This page follows a search among 16 crystals that contain silver for a formation energy of −1.95 eV/atom, within 0.09 eV/atom. Each candidate gets its own PBE calculation in GPAW 26.7.0.

For each candidate we already know the mean atomic mass, as listed below.

```
candidate             mean atomic mass (u)
AgBiO2 (Pmc2_1)                       87.2
Li2Ag5 (C2/m)                         79.0
Al2CuAgO4 (P-6m2)                     36.2
GaAgSeS (I2_12_12_1)                  72.2
In2Cu3Ag3 (Pmm2)                      93.0
In3CuAg2Au9 (P3m1)                   159.8
Na3Ta2AgSb2O12 (R3)                   48.7
La2Al4Ag3Pd3 (Amm2)                   85.7
Co6AgIr (P-3m1)                       81.7
InAg3 (Cmmm)                         109.6
NiAg (R-3m)                           83.3
Ag5AuSn2 (Pmm2)                      121.7
AgIrRu2 (Pmmm)                       125.6
Ag2AuAs (Cmcm)                       121.9
Ag2O3 (Fdd2)                          52.7
YAgSO (Pmm2)                          61.2
```

Among crystals that contain silver, a higher mean atomic mass mostly goes with a higher formation energy, according to earlier results. This guides which candidate we try.

We begin with Co6AgIr and obtain a formation energy of 0.15 eV/atom. Too high, so we pick Al2CuAgO4, with a lower mean atomic mass of 36.2 u, and get −1.97 eV/atom. This is the crystal we look for, and no further candidates are needed.